Objective: find the pressure at which the mean nearest-neighbour distance of SiGeN2O (Cc) reaches 1.703 Å within 0.001 Å. Each run is a PET-OMat-S calculation in UPET. Runs are available only at the following settings: 0, 2, 4 and 6 GPa.

The initial calculation at 0 GPa yields 1.707 Å. The current result is too high. It is known that pressure usually brings the atoms closer together. Accordingly, 4 GPa is chosen next. Result: 1.700 Å. From a linear estimate the target lies at about 2.3 GPa. At 2 GPa, the nearest available setting, the value is 1.703 Å. The tolerance is met. No further runs are made.

Runs, in chronological order:

```
pressure (GPa)  mean nearest-neighbour distance (Å)
0                                             1.707
4                                             1.700
2                                             1.703
```